**Tuning the strain normal to the plane of B3AsN2 (I-4m2) by biaxial strain in the (001) plane**

For B3AsN2 (I-4m2), we look for the biaxial strain in the (001) plane that gives a strain normal to the plane of 0.5 % within 0.1 %. The strain normal to the plane is calculated with GFN1-xTB, using tblite. The available settings are -1.6, -0.8, +0.8 and +1.6 %. Values between them cannot be run.

Run 1 is at +1.6 % and gives -0.9 %. The next run uses -0.8 % and gives 0.5 %. This choice follows from two facts: the value so far is too low, and a crystal that is stretched in a plane usually gets thinner across it. This result is within the tolerance, and the search ends after two runs.